### Finding the share of Pb replaced by Sn that gives PbTe (rock salt) a target density

For PbTe (rock salt), we look for the share of Pb replaced by Sn giving a density of 8.3 g/cm³, accepting results within 0.1 g/cm³. The calculations use PET-OMAD-S in UPET. The permitted settings are fixed at 0, 25, 50, 75 and 100 %, and no other values can be requested.

We start at 25 %, which gives 7.9 g/cm³.
The value is below the target. With only one point, the direction is not yet known, so the next run is at 0 %, giving 8.3 g/cm³.
With this value inside the tolerance, the workflow finishes.